**Maximum zone-centre phonon frequency without LO shift among crystals that contain lanthanum**

The question here is which of 10 crystals that contain lanthanum reaches a maximum zone-centre phonon frequency without LO shift of 573.4 cm⁻¹, give or take 20.0 cm⁻¹. We calculated the maximum zone-centre phonon frequency without LO shift one candidate at a time, using MACE-MPA-0 in MACE 0.3.16. Earlier calculations give us the volume per atom of each candidate, listed in the following table.

| candidate | structure | volume per atom (Å³) |
|---|---|---|
| NaLaTi2O6 | P4/mmm | 12.0 |
| LaAl6 | Pm-3m | 31.4 |
| LaGdCuO4 | I4mm | 13.8 |
| KLaZr2O6 | P4/mmm | 14.5 |
| LaTaCd2N4 | I-4m2 | 14.3 |
| LiLa2ZnTl2 | P-6m2 | 26.1 |
| La2AlGaS6 | P4/mmm | 20.8 |
| La2TlCdAg4 | P4/mmm | 24.6 |
| LaNbS4 | I-4m2 | 28.8 |
| La2AlGaSe6 | P4/mmm | 24.2 |

For crystals that contain lanthanum, a larger volume per atom usually goes along with a lower maximum zone-centre phonon frequency without LO shift, based on earlier results. This helped us choose the next candidate.

First we calculated NaLaTi2O6: 780.6 cm⁻¹. This is too high, so next we tried a crystal with a larger volume per atom: La2AlGaS6, whose volume per atom is 20.8 Å³. It gives 389.5 cm⁻¹. A straight line through the last two results puts the target at a volume per atom of about 16.7 Å³. Of the candidates left, KLaZr2O6 comes nearest (14.5 Å³), and it gives 761.0 cm⁻¹. That is where we had to stop. Our results and the search rule point to a volume per atom somewhere between 14.5 Å³ and 20.8 Å³, and none of the candidates left on the list sits in that range. La2AlGaS6 came closest, with 389.5 cm⁻¹.